In4As3P (Cmm2): setting the minimum optical phonon frequency by varying the biaxial strain in the (100) plane

At which biaxial strain in the (100) plane does the minimum optical phonon frequency of In4As3P (Cmm2) come to 30.10 cm⁻¹, within 0.70 cm⁻¹? This was determined from GFN1-xTB calculations in tblite 0.8.0. Runs can only be performed at the following settings: 0, +1.2, +2.4 and +3.6 %.

A first calculation was made at 0 %, giving 19.46 cm⁻¹. The first run was made at an extreme of the available settings, and its result was too low. Only settings on one side therefore remain, so +1.2 % was tried next. This gave 25.27 cm⁻¹. The linear estimate based on the last two points is about +2.2 %. Since +2.4 % is the nearest setting that can be used, it was run next and yields 30.03 cm⁻¹. With 30.03 cm⁻¹ at +2.4 %, the target of 30.10 cm⁻¹ is met. In total, three runs were needed.